Screening crystals that contain ruthenium for a target density of states near the Fermi level

Which of 12 crystals that contain ruthenium reaches a density of states near the Fermi level of 1.164 states/eV per atom, within 0.030 states/eV per atom? Candidates are calculated one after another with PBE in VASP 6.6.1. Crystal structures were relaxed beforehand with LDA.

Known mean atomic mass for all candidates is listed below.

```
candidate   structure  mean atomic mass (u)
Fe3NiPtRu        P3m1                  87.1
NiPt2RuSi2       R-3m                 101.0
NbRuO4           Cmmm                  43.0
CoIrRu           P3m1                 117.4
TaNbRu6        P4/mmm                 110.0
TaRuO4           Cmmm                  57.7
AlRu        CsCl type                  64.0
RuWSi4           C2/m                  66.2
NbAlRu2        P4/mmm                  80.5
Mn2CoRu          Pmmm                  67.5
La2CoRuO6       Fm-3m                  53.4
La2AlRuO6       Fm-3m                  50.2
```

For crystals that contain ruthenium, earlier results link a higher mean atomic mass to a higher density of states near the Fermi level in most cases. This trend guides which candidate comes next.

TaNbRu6 is calculated first and gives 1.100 states/eV per atom. The value is too low. CoIrRu, whose mean atomic mass is higher at 117.4 u, gives 1.192 states/eV per atom. The target is met within the tolerance, and this crystal ends the search.